The task is to find which of 8 crystals that contain aluminium has an effective electron mass of 0.405 mₑ, within 0.010 mₑ. We shall calculate the effective electron mass with PBE+D3(BJ) in GPAW, taking one candidate after another.

Here is the minimum direct gap of each candidate, as found in earlier calculations.

| candidate | structure | minimum direct gap (eV) |
|---|---|---|
| AlGa3P4 | Pmm2 | 1.7 |
| Al2SbAs | Pmn2_1 | 0.9 |
| AlInS3 | Cm | 1.9 |
| AlInPCl | R3m | 1.3 |
| Al2AsP | P-4m2 | 1.4 |
| Al3InSb2As2 | P-4m2 | 0.9 |
| Al3InAs2P2 | P-4m2 | 1.3 |
| AlGa4In3Se8 | P3m1 | 0.6 |

A helpful pattern from earlier results on crystals that contain aluminium is that a larger minimum direct gap usually comes with a larger effective electron mass. We follow it when choosing. We start with Al2AsP, whose effective electron mass comes out as 0.295 mₑ. That is too low, so we pick a crystal with a larger minimum direct gap: AlGa3P4, whose minimum direct gap is 1.7 eV. It gives 0.317 mₑ. Too low. Following the rule of thumb, we move to a larger minimum direct gap and try AlInS3 (1.9 eV), which gives 0.406 mₑ. The result is near enough to 0.405 mₑ, and this crystal is the one we wanted.